Target minimum direct gap for HfSe2 (CdI2 type) and the shear strain between [11-20] and [1-100] that gets there

The question is at what shear strain between [11-20] and [1-100] the minimum direct gap of HfSe2 (CdI2 type) reaches 1.149 eV, to within 0.010 eV. It is answered by calculations with rev-vdW-DF2 in VASP. For reference, the available settings are 0, +1.12, +2.25 and +3.38 %, and no others.

Starting at 0 %, the result is 1.391 eV. Value too high on the first run, at the limit of the range. With only one side left to try, +1.12 % is the obvious next step. It returns 1.312 eV. The last two runs, joined by a straight line, point to roughly +3.4 %. Running at +3.38 %, the nearest available, gives 1.147 eV. Inside the tolerance, so no further runs are needed. Three runs in all.